# On finding a specified lattice parameter a among crystals with the fluorite structure

The target is a lattice parameter a of 5.361 Å, with a tolerance of 0.060 Å, and the candidates are 8 crystals with the fluorite structure. Their lattice parameter a is calculated individually with r2SCAN+rVV10 in VASP.

Known values of the mean atomic mass for the candidates are as follows.

| candidate | mean atomic mass (u) |
|---|---|
| WS2 | 82.65 |
| MoS2 | 53.36 |
| SnO2 | 50.24 |
| PbSe2 | 121.71 |
| NiTe2 | 104.63 |
| PbF2 | 81.73 |
| PtSe2 | 117.67 |
| HfO2 | 70.16 |

The selection relies on a trend found earlier for crystals with the fluorite structure: a higher mean atomic mass mostly accompanies a larger lattice parameter a.

The first candidate is NiTe2, whose lattice parameter a comes out as 6.521 Å. Too high a result calls for a lower mean atomic mass. The candidate MoS2, at 53.36 u, gives 5.852 Å. Being above the target, the result points to a crystal with a lower mean atomic mass. For SnO2, with 50.24 u, the calculation gives 5.066 Å. No match was found. The mean atomic mass of the wanted crystal should fall between 50.24 u and 53.36 u, judging by the results so far and the guiding rule, and no candidate left untried lies in that interval. Among the crystals computed in three runs, SnO2 came closest, with 5.066 Å.